The aim is a mean nearest-neighbour distance of 2.433 Å (tolerance 0.001 Å) for AlCo (CsCl type), to be reached by varying the pressure. Calculations use PET-OMAD-S in UPET 0.3.1. Calculations are available only at 0, 1.5, 3 and 6 GPa.

The search begins at 0 GPa, with a result of 2.444 Å. 3 GPa is chosen next because the value is too high and pressure usually brings the atoms closer together. This run gives 2.431 Å. The runs at 0 GPa and 3 GPa enclose the target. An intermediate run at 1.5 GPa returns 2.437 Å. The search ends without a matching setting. Adjacent settings 1.5 GPa and 3 GPa bracket the target of 2.433 Å, yet both miss the tolerance. The nearer result belongs to 3 GPa (2.431 Å), and interpolation gives an estimate of about 2.5 GPa.